Screening films with (11-20) faces that contain arsenic by electron affinity

The question: which of 12 films with (11-20) faces that contain arsenic has an electron affinity of 4.627 eV, within 0.020 eV? The electron affinity is calculated with r2SCAN in the unnamed plane-wave code, one candidate at a time. Before these calculations, all structures had been relaxed with PBE.

The band gap of every candidate is known from earlier calculations. Here they are.

```
candidate	crystal structure	film	band gap (eV)
AlGa2In2As5(11-20)	R3m	6.3 Å	0.682
In2AsP(11-20)	R3m	8.6 Å	1.304
GaIn3As4(11-20)	R3m	10.8 Å	0.928
Ga5AsP4(11-20)	R3m	7.9 Å	1.495
Ga2InSbAs2(11-20)	P3m1	4.3 Å	1.573
Al2Ga2SbAs3(11-20)	R3m	6.2 Å	0.503
In4SbAs3(11-20)	P3m1	11.1 Å	0.860
In5As4N(11-20)	R3m	8.5 Å	0.795
AlBAs2(11-20)	R3m	16.7 Å	0.521
Al2AsP(11-20)	R3m	7.9 Å	1.583
GaInAsN(11-20)	R3m	5.6 Å	0.301
GaInAs2(11-20)	R3m	10.6 Å	1.010
```

We know something from earlier results. In films with (11-20) faces that contain arsenic, the electron affinity is mostly smaller when the band gap is larger. The search uses this.

We start with In2AsP(11-20). The result is 4.010 eV. The result is too low. Al2Ga2SbAs3(11-20) has a smaller band gap, namely 0.503 eV. It comes out at 4.798 eV. Linear estimate from the last two results: band gap about 0.677 eV. Closest remaining candidate AlGa2In2As5(11-20) (0.682 eV) gives 4.615 eV. The target was 4.627 eV. This crystal meets it, so the search stops here.